**ZrHf3N4 (Cmmm): finding the biaxial strain in the (001) plane that gives the wanted in-plane stress**

Goal: an in-plane stress of 4.378 GPa for ZrHf3N4 (Cmmm), within 0.800 GPa, by adjusting the biaxial strain in the (001) plane. Calculations: PBEsol, VASP 6.6.1. I have -1.5, -0.75, +0.75 and +1.5 % to choose from when setting up runs, and nothing in between.

Starting at -0.75 %, I get -4.184 GPa. The result so far is too low. Since more stretching needs more tensile stress, I moved to +1.5 %, which gives 7.728 GPa. From a linear estimate over the last two runs, the target should be near +0.87 %. The nearest setting I can use is +0.75 %: 3.991 GPa. That meets the target: +0.75 %, with 3.991 GPa, after three runs.